Find, with MACE-MPA-0 in MACE 0.3.16, the strain along [100] under uniaxial stress that gives SrInGe (Pnma) a mean nearest-neighbour distance of 3.003 Å within 0.001 Å. The available settings are 0, +1, +2 and +3 %, and no others.

A first run at +3 % yields 3.015 Å.
The current value is too high. As stretching a crystal usually moves its atoms apart, +2 % is the setting to try next. It gives 3.011 Å.
Drawing a straight line through the last two results gives roughly 0.0 %. The closest setting, 0 %, yields 3.003 Å.
This lies within the tolerance. Done after three runs.